## The thickness of a film with (100) faces at which KLaTiO4 (P4/nmm) reaches a given mean nearest-neighbour distance

The question here is what thickness of a film with (100) faces brings the mean nearest-neighbour distance of KLaTiO4 (P4/nmm) to 2.058 Å, within 0.002 Å. Runs with PBEsol in Quantum ESPRESSO are used to find it. Within this data set, results can only be looked up at 3.8, 5.7, 7.6 and 9.5 Å.

At 9.5 Å, the first calculation gives 2.098 Å. The search started at one end of the available settings. That first value is too high, so the remaining candidates all lie on one side, and 5.7 Å comes next. Its result is 2.085 Å. The last step went the right way but not far enough, so the next run is at 3.8 Å, further on. It gives 2.057 Å. That lies close enough to the target of 2.058 Å, so no further runs are needed.